# Identification of a crystal with a given density among crystals of space group P4/mmm that contain oxygen

The question is which of 12 crystals of space group P4/mmm that contain oxygen has a density of 5.494 g/cm³, within 0.090 g/cm³. The density is calculated for one candidate at a time with PET-OMat-S in UPET. The following table lists the candidates together with the mean atomic mass of each, already known.

```
candidate   mean atomic mass (u)
Ba2VPO6                     45.3
RbYCr2O6                    37.4
Sr3Zr2HfO9                  51.2
BaCaTi2O6                   36.9
Ca2TiMnO6                   27.9
Sr2MnCoO6                   38.5
La2NiGeO6                   50.5
BaZr2PbO6                   62.3
Ba2TaBiO6                   76.1
La2TiFeO6                   47.8
ScVSn2O6                    42.9
LiCoO2                      24.5
```

The selection relies on a trend found earlier for crystals of space group P4/mmm that contain oxygen: a higher mean atomic mass mostly accompanies a higher density. La2NiGeO6 is calculated first and gives 7.062 g/cm³. Being above the target, the result points to a crystal with a lower mean atomic mass. For Ca2TiMnO6, with 27.9 u, the calculation gives 4.074 g/cm³. The last two results, connected by a straight line, point to a mean atomic mass of about 38.6 u. The next candidate is therefore Sr2MnCoO6, whose mean atomic mass of 38.5 u is closest. Its result is 5.498 g/cm³. The crystal thus meets the target of 5.494 g/cm³, and no further candidate is examined.